# Adjusting share of Ga replaced by Al to reach a set density for GaInAsP (P3m1)

Task: find the share of Ga replaced by Al at which the density of GaInAsP (P3m1) reaches 4.340 g/cm³, within 0.030 g/cm³. Calculations use PBE in VASP. Only 0, 33.3, 66.7 and 100 % are available as settings for the runs.

Run 1 at 33.3 %: 4.583 g/cm³. Above target. A run at 66.7 % is added to determine the direction and returns 4.360 g/cm³. This agrees with the target within tolerance, which ends the search.